Searching crystals of three elements for a given extinction coefficient at 589 nm

Which of these 8 crystals of three elements has an extinction coefficient at 589 nm of 0.4? We accept anything within 0.1 and check candidates one by one with TPSS calculations in VASP. We start from what earlier calculations tell us about the band gap of each candidate:

| candidate | structure | band gap (eV) |
|---|---|---|
| SrNbO3 | R-3c | 0.00 |
| TiPbS3 | cubic perovskite | 0.00 |
| PbTiO3 | cubic perovskite | 1.64 |
| CaNbO3 | R-3c | 0.00 |
| Zr3HfO8 | I-42m | 4.24 |
| Al2AsN | Cm | 1.46 |
| TiPbSe3 | cubic perovskite | 0.00 |
| GaInS3 | Cc | 1.58 |

For crystals of three elements, earlier results suggest that a larger band gap mostly goes with a lower extinction coefficient at 589 nm. That tells us which candidate to try.

We start with Zr3HfO8, and its extinction coefficient at 589 nm comes out as 0.0.

With the value below the target, PbTiO3 is tried next for its smaller band gap of 1.64 eV. The result is 0.0.

As the result falls short of the target, Al2AsN, with a smaller band gap of 1.46 eV, is calculated next and gives 0.1.

This is below the target. The next crystal is SrNbO3, whose band gap of 0.00 eV is smaller. It gives 0.5.

This result is close enough to 0.4, which makes it the crystal we were after.